Which of 10 crystals of space group R3m that contain oxygen has a minimum direct gap of 3.962 eV, within 0.060 eV? The minimum direct gap is calculated for one candidate at a time, with G0W0@PBE in VASP 6.6.1. The geometry was not relaxed here. That step used PBE beforehand.

The mean atomic mass of each candidate is already known:

| candidate | mean atomic mass (u) |
|---|---|
| ZrAlIn2BO6 | 41 |
| Cu3AuSO | 73 |
| MgScGaO4 | 29 |
| BaTiO3 | 47 |
| MgTiO3 | 24 |
| NaNbO3 | 33 |
| CaTiO3 | 27 |
| ZrHfPb2O6 | 78 |
| Al2O3 | 20 |
| MgHfO3 | 50 |

Earlier results for crystals of space group R3m that contain oxygen show a trend. Those with a higher mean atomic mass mostly have a smaller minimum direct gap. This guides the choice.

The search begins with MgScGaO4. It gives 4.841 eV.

The value is above the target. Next is BaTiO3, with a higher mean atomic mass of 47 u. It gives 4.638 eV.

That is too high. So a crystal with a higher mean atomic mass comes next: MgHfO3, whose mean atomic mass is 50 u. It gives 4.034 eV.

Too high. We move to a higher mean atomic mass and pick Cu3AuSO (73 u). The result is 1.763 eV.

The search ends here without a match. From the results so far and the rule behind the search, the wanted crystal should have a mean atomic mass between 50 u and 73 u. None of the untried candidates falls in that range. The closest result came from MgHfO3, at 4.034 eV.